Among 11 crystals that contain bismuth, which has a minimum direct gap of 3.764 eV, within 0.100 eV? To find out, we calculated the minimum direct gap of one candidate at a time with HSE06 in VASP. The geometries entering these calculations come from a prior relaxation with PBEsol. The table below lists the mean atomic mass of each candidate, which is already known.

```
candidate  structure  mean atomic mass (u)
Bi2SO2        I4/mmm                    96
AgBiO2          C2/m                    87
Li3Bi       P6_3/mmc                    57
BiSbSe3           C2                   114
NaTi2BiO6     P4/mmm                    42
BiSbSe3           Cc                   114
Sc2BiBrO4     P4/mmm                    55
LaAl2BiO6      P-3m1                    50
ScBiN2          C2/m                    70
Cs2InBiF6      Fm-3m                    70
NaLi5Bi2        P3m1                    59
```

The choice is guided by earlier results for crystals that contain bismuth: those with a higher mean atomic mass mostly have a smaller minimum direct gap.

The search begins with AgBiO2. Its minimum direct gap is 2.921 eV.

This is below the target, so we turned to Cs2InBiF6, whose mean atomic mass of 70 u is lower. Its result is 2.703 eV.

With Cs2InBiF6, the result went the wrong way, which means the mean atomic mass is not all that counts. We nevertheless continue the search. Since the result is too low, we moved to a lower mean atomic mass and calculated NaTi2BiO6 (42 u), obtaining 3.775 eV.

This crystal therefore meets the requirement, and no further candidates need to be calculated.